Here we search 11 crystals that contain bismuth for one whose elastic constant C11 comes to 239.8 GPa within 8.0 GPa. Calculations with PET-OMat-S in UPET are run for one candidate at a time. The table below lists the mean nearest-neighbour distance for each candidate, taken from earlier calculations.

```
candidate	mean nearest-neighbour distance (Å)
InAuBi (half-Heusler)	2.9899
PbBi (rock salt)	3.2558
AlGa2Bi3 (P6_3mc)	2.7970
LaAl2BiO6 (R3)	2.0152
Ti2RuBiO6 (R3)	2.0396
CuAuBiSb (P3m1)	2.7400
CdGeBiN (P3m1)	2.2087
Ru4BiP (P4mm)	2.3881
Sr3BiP (P-6m2)	3.0696
Cs4NbBiBr12 (R-3m)	2.9369
MnCrBi2 (P-3m1)	2.8683
```

To choose among the candidates, we relied on a trend seen in earlier results for crystals that contain bismuth: a larger mean nearest-neighbour distance mostly goes with a lower elastic constant C11.

1. First we calculate AlGa2Bi3, which gives 63.3 GPa.
2. That is too low. The next candidate should have a smaller mean nearest-neighbour distance, so we choose LaAl2BiO6, with 2.0152 Å, and obtain 314.5 GPa.
3. From a linear estimate based on the last two results, a mean nearest-neighbour distance of about 2.2477 Å should reach the target. The best match left is CdGeBiN, at 2.2087 Å, which gives 80.2 GPa.
4. If the result changes linearly with the mean nearest-neighbour distance through the last two points, the target lies at about 2.0769 Å. We therefore take Ti2RuBiO6, whose mean nearest-neighbour distance of 2.0396 Å is the closest left, and get 236.5 GPa.

This is the crystal we were looking for, so the search ends here after four runs.